# Adjustment of biaxial strain in the (0001) plane to reach the required band gap of SiSe2 (CdI2 type)

For SiSe2 (CdI2 type), the biaxial strain in the (0001) plane was sought at which the band gap equalled 1.44 eV to within 0.01 eV. All runs used TASK in VASP 6.6.1. The structures were not relaxed in these runs. They had been relaxed earlier with HSE06+D3. Runs were possible only at 0, +0.75, +1.5 and +2.25 %.

A first calculation at 0 % returned 1.40 eV.

Since the first run was already at the limit of the range and gave too low a value, the remaining settings all lay in one direction. +0.75 % was selected next. Result: 1.44 eV.

This was within the tolerance, and the search ended after two runs.